Task: among 13 crystals that contain germanium, identify one whose minimum direct gap is 2.6 eV to within 0.1 eV. The minimum direct gap is obtained with PBEsol calculations in FLEUR, one crystal at a time. Structural relaxation had been carried out beforehand with r2SCAN. The mean atomic mass, already known for each candidate, is listed below.

```
candidate,structure,mean atomic mass (u)
Si3Ge,Cmcm,39.2
Cs2GeCl6,Fm-3m,61.2
TiGeO4,I-4m2,30.7
Si5Ge,P-6m2,35.5
GeSnO4,Pnc2,42.6
ZnGeO3,R-3,37.2
SiGe,Imm2,50.4
Ca2SiGeN4,I-4,29.6
Ti4NiPt3Ge4,R3m,93.8
SiGe3,P-6m2,61.5
HfGeO4,R-3m,52.5
Si3GeO8,Cmmm,23.7
GeO2,Pbcn,34.9
```

For crystals that contain germanium, earlier results show the minimum direct gap is mostly smaller where the mean atomic mass is higher. That points the way.

Starting with SiGe, the calculated minimum direct gap is 1.0 eV. Too low. We therefore take Ca2SiGeN4, whose mean atomic mass is lower (29.6 u), and obtain 3.7 eV. The linear estimate for the mean atomic mass is about 38.1 u. The nearest candidate left is ZnGeO3 (37.2 u), giving 2.6 eV. This crystal therefore meets the requirement, which ends the search.